# The elastic constant C33 of crystals of three elements: locating a target value

We have 8 crystals of three elements. We look for one with an elastic constant C33 of 45.86 GPa, within 5.00 GPa. Each candidate is calculated separately with PBE+D3, using SIESTA.

Earlier calculations give the mean nearest-neighbour distance of each candidate. They are listed below.

| candidate | structure | mean nearest-neighbour distance (Å) |
|---|---|---|
| CsAgF2 | P4/mmm | 2.786 |
| AlIn2N3 | I-4m2 | 2.055 |
| Ga2CdS4 | I-4 | 2.352 |
| Ga2CdSe4 | I-4 | 2.489 |
| MgGeN2 | R3m | 1.902 |
| In5AsP4 | I-4 | 2.583 |
| CdHgS2 | P-4m2 | 2.531 |
| Ga2CdTe4 | I-4 | 2.695 |

Earlier results for crystals of three elements show that those with a larger mean nearest-neighbour distance mostly have a lower elastic constant C33. We use this to choose the next candidate.

The search begins with Ga2CdS4, which gives 55.65 GPa.

The result lies above the target. So we turn to Ga2CdSe4, which has a larger mean nearest-neighbour distance of 2.489 Å. Its value is 50.20 GPa.

This matches the target of 45.86 GPa, so this crystal is the answer.